## Tuning the mean nearest-neighbour distance of GaSe (NiAs type) by biaxial strain in the (11-20) plane

The question is which biaxial strain in the (11-20) plane brings the mean nearest-neighbour distance of GaSe (NiAs type) to 2.758 Å, within 0.001 Å. Each run uses PET-OMAD-S in UPET. Runs can be made at 0, +1, +2 and +3 % and at no other settings.

At 0 %, the result is 2.742 Å. The current value is too low. As stretching a crystal usually moves its atoms apart, the search steps to +2 % and obtains 2.757 Å. The result lies within tolerance, and the search is complete after two runs.